We want to find, among 14 films with (11-20) faces, one with an electron affinity of 2.93 eV give or take 0.10 eV. Each candidate is calculated in turn using VASP with PBE. Here is the band gap for each candidate, as found in earlier calculations.

```
candidate            crystal structure             film  band gap (eV)
Si3Ge4C(11-20)                    P3m1            9.5 Å           0.27
Ga2SbAs(11-20)                     R3m            6.4 Å           0.16
KNaCl2(11-20)                     R-3m            4.3 Å           4.56
KBiS2(11-20)                      R-3m            4.2 Å           2.36
SnPbTeS(11-20)                     R3m           11.0 Å           0.52
Ga2In3Sb2As3(11-20)                R3m            4.4 Å           1.29
In4CdAs4S(11-20)                   R3m            6.5 Å           0.74
Cs2PtC2(11-20)                   P-3m1            8.6 Å           0.44
In2TeC(11-20)                      R3m            8.0 Å           0.64
KYS2(11-20)                       R-3m           10.1 Å           2.05
CdPbSeS(11-20)                     R3m            4.2 Å           1.92
Ge2Sn(11-20)                     P-3m1  6.4 Å, H-capped           0.91
Al2O3(11-20)                       R3m            6.1 Å           3.86
In2AsP(11-20)                      R3m           10.7 Å           0.79
```

Earlier results for films with (11-20) faces show that those with a larger band gap mostly have a smaller electron affinity. This guides which candidate to try next.

1. For CdPbSeS(11-20), the first candidate, we get 3.37 eV.
2. We need to come down, so we try KBiS2(11-20), whose band gap of 2.36 eV is larger. The calculation gives 2.18 eV.
3. From the last two results, a linear estimate gives a band gap of about 2.08 eV. KYS2(11-20), at 2.05 eV, is the closest remaining candidate, and the calculation gives 2.40 eV.

The search ends here without a match. Based on the results so far and the rule that guided the search, the wanted crystal should have a band gap between 1.92 eV and 2.05 eV, but none of the untried candidates falls in that range. The closest result came from CdPbSeS(11-20), at 3.37 eV.